Finding the thickness of a film with (111) faces that gives Cu (fcc) the mean nearest-neighbour distance we want

We now use LAMMPS 22 Jul 2025 and MEAM to find out at what thickness of a film with (111) faces the mean nearest-neighbour distance of Cu (fcc) comes to 2.5335 Å, allowing a tolerance of 0.0030 Å. Runs are possible at 4.2, 8.4, 12.6 and 16.8 Å, and at no other settings in between or beyond these.

We begin at 4.2 Å, which gives 2.4703 Å. Because the first run was already at an extreme setting and came out too low, only settings in the other direction remain. We therefore move to 8.4 Å, which gives 2.5099 Å. We moved in the right direction, but not by enough. The next run is further on, at 12.6 Å, and gives 2.5249 Å. That step was in the right direction but fell short, so we continue to 16.8 Å, which gives 2.5325 Å. The result is close enough to the target value of 2.5335 Å, so no further runs are needed.